**A target mean nearest-neighbour distance among crystals of space group C2/m**

Among 8 crystals of space group C2/m, which reaches a mean nearest-neighbour distance of 2.5255 Å to within 0.0500 Å? Calculations with VASP at the rev-vdW-DF2 level, one crystal at a time, decide it.

Listed below is the mean atomic mass of each candidate, already known:

```
candidate  mean atomic mass (u)
MnSbS3                     54.6
VMnS3                      40.4
B3AsN2                     22.6
NiPSe3                     65.3
GaI                        98.3
AlInBr4                    76.9
B3SbN4                     26.3
CdSn3Se4                   98.1
```

Earlier results for crystals of space group C2/m show that those with a higher mean atomic mass mostly have a larger mean nearest-neighbour distance, which guides the choice. Starting with B3AsN2, the mean nearest-neighbour distance comes out as 1.5803 Å. Below the target, hence NiPSe3 next, whose mean atomic mass of 65.3 u is higher. Result: 2.2922 Å. A linear estimate from the last two results points to a mean atomic mass near 79.3 u, so we take AlInBr4 (76.9 u), the nearest remaining, and get 2.6326 Å. After three runs, the search stops without a find. Going by the results and the search rule, the mean atomic mass should be between 65.3 u and 76.9 u, and none of the remaining candidates has a value in that range. The closest was AlInBr4, with 2.6326 Å.